HfTiNb2O8 (Cmm2) and the biaxial strain in the (010) plane needed for a target maximum atomic spin moment

At which biaxial strain in the (010) plane does the maximum atomic spin moment of HfTiNb2O8 (Cmm2) reach 0.455 μB, within 0.010 μB? Calculations with PBEsol in SIESTA answer this. Only the settings 0, +1.5, +3 and +4.5 % are available for calculation.

A first calculation at +4.5 % yields 0.742 μB. No setting lies past the first one, and that first run gives a value that is too high. The search therefore turns to the remaining side and tries +1.5 %, which produces 0.551 μB. A linear estimate places the target around 0.0 %. We take the nearest setting, 0 %, and obtain 0.454 μB. The value falls inside the tolerance around the target, which ends the search after three runs.

The table below lists every run described above, in the order we carried them out.

```
strain (%)	max. spin moment of an atom (μB)
4.5	0.742
1.5	0.551
0	0.454
```